# Tuning the effective electron mass of Zr2HfTiO8 (Cm) by pressure

For Zr2HfTiO8 (Cm) I look for the pressure that brings the effective electron mass to 0.93 mₑ within 0.01 mₑ. The runs are PBE calculations done in CP2K 2026.2. For this question I am restricted to runs at 0, 4, 8 and 12 GPa.

The run at 12 GPa comes first and gives 0.83 mₑ.
The first run used a setting at one end of the available range, and its result was too low. Only the settings on one side of it are left, so I run 4 GPa next. It gives 0.93 mₑ.
This result lies close enough to 0.93 mₑ, and the search ends after two runs.